At which biaxial strain in the (001) plane does the in-plane stress of MgW (Cmmm) reach 4.014 GPa, to within 0.500 GPa? Calculations with PBEsol in VASP answer the question. The available runs cover -1.5, -0.75, +0.75 and +1.5 % and nothing in between.

Starting from +0.75 %, the calculation gives 2.959 GPa. So far the result is too low, and more stretching needs more tensile stress. That points the search toward +1.5 %, where the value becomes 5.696 GPa. No setting reaches the target of 4.014 GPa. It lies between the results for the neighbouring settings +0.75 % and +1.5 %, but neither is within the tolerance. The closer of the two is +0.75 %, with 2.959 GPa, and a straight line between the two results meets the target at about +1.04 %.